# Searching among crystals of space group P2/m for a chosen Drude plasma energy

We want to find, among 8 crystals of space group P2/m, one whose Drude plasma energy is 5.544 eV to within 0.080 eV. Each candidate is calculated in turn with PBE in VASP. We begin from the volume per atom of each candidate, known from earlier calculations and shown in the table below.

| candidate | volume per atom (Å³) |
|---|---|
| TaNbMo2 | 16.852 |
| TiTaMo2 | 16.464 |
| W3Mo | 16.078 |
| AgW3 | 16.445 |
| TaW3 | 16.567 |
| TaWMo2 | 16.428 |
| CoNi2Pt | 12.306 |
| MnFe2Ni | 10.874 |

Earlier results help here. Among crystals of space group P2/m, those whose volume per atom is larger mostly have a Drude plasma energy that is higher, and this guides the choice.

We begin with TaWMo2, which gives 6.691 eV. Being above the target, this points to a smaller volume per atom, so we try CoNi2Pt at 12.306 Å³. It yields 5.754 eV. A linear estimate from the last two results suggests a volume per atom near 11.382 Å³. The closest remaining candidate is MnFe2Ni, at 10.874 Å³, which yields 5.441 eV. Here the search comes to an end without success. According to the guiding rule and the values computed so far, the wanted crystal should have a volume per atom from 10.874 Å³ to 12.306 Å³, but no untried candidate lies in that range. The nearest result was that of MnFe2Ni, 5.441 eV.